**Screening crystals of space group P-6m2 that contain tin for a target maximum zone-centre phonon frequency without LO shift**

Target: a maximum zone-centre phonon frequency without LO shift of 164.4 cm⁻¹, within 10.0 cm⁻¹. Candidates: 9 crystals of space group P-6m2 that contain tin. Method: PET-OMAD-S in UPET 0.3.1, one candidate at a time.

Known mean atomic mass of each candidate:

```
candidate   mean atomic mass (u)
Pd2SnBi                    135.1
La2Cu2SnPb                 121.8
Sn2SbI                     121.5
SiSn                        73.4
Ti6ZnSn                     58.9
Zr4AlSn                     85.1
Ta6AlSnC4                  106.6
Au2SnBi                    180.4
AgAu2Sn                    155.1
```

Among crystals of space group P-6m2 that contain tin, a higher mean atomic mass mostly goes with a lower maximum zone-centre phonon frequency without LO shift. Earlier results show this, and the search uses it. First candidate: Ta6AlSnC4. Result: 643.4 cm⁻¹. This is too high. So a crystal with a higher mean atomic mass is next: Au2SnBi, with 180.4 u. It gives 153.2 cm⁻¹. Below the target, so we move to a lower mean atomic mass. AgAu2Sn has 155.1 u and gives 165.1 cm⁻¹. This is the one that was looked for. The search stops after three runs.